# Strain along [100] under uniaxial stress as a means of setting the maximum zone-centre phonon frequency without LO shift of NaMgBO3 (C2/c)

The question addressed here is what strain along [100] under uniaxial stress gives NaMgBO3 (C2/c) a maximum zone-centre phonon frequency without LO shift of 1228 cm⁻¹, allowing a deviation of 1 cm⁻¹. It is answered by calculations with PBE in VASP. The available settings are limited to -1, -0.5, 0, +0.5 and +1 %.

Starting at 0 %, the calculation returns 1219 cm⁻¹.

This is below the target. Since a single run does not show which direction to take, a second run is made at +0.5 %, giving 1215 cm⁻¹.

A straight line through the last two runs reaches the target at about −1.12 %. The nearest available setting, −1 %, gives 1228 cm⁻¹.

This meets the target: at −1 % the value is 1228 cm⁻¹.

The complete set of runs, in the order in which they were made, is given in the following table.

```
strain (%)  max. phonon at Γ, no LO shift (cm⁻¹)
0                                           1219
0.5                                         1215
−1                                          1228
```